**Finding the biaxial strain in the (0001) plane that gives HfTe2 (CdI2 type) a target maximum zone-centre phonon frequency without LO shift**

I searched for the biaxial strain in the (0001) plane that gives HfTe2 (CdI2 type) a maximum zone-centre phonon frequency without LO shift of 188.3 cm⁻¹, accepting a deviation of 0.5 cm⁻¹. All runs used PBE+D3(BJ) with VASP 6.6.1. The available settings are limited to -2, -1, 0, +1 and +2 %, so the answer has to be taken from among these.

At +2 %, the calculation gives 178.1 cm⁻¹. An extreme setting was used first, and the value it produced is too low. The remaining options are all on one side, so the next run is at +1 %, with the result 181.2 cm⁻¹.

Drawing a straight line through the two most recent points puts the target near -1.3 %, so the next run is at -1 %, the closest setting available, and it yields 186.5 cm⁻¹. Linearly, the target would be reached at about -1.7 %. The nearest setting available is -2 %, and it yields 188.4 cm⁻¹. With the result inside the tolerance, the search stops at this point.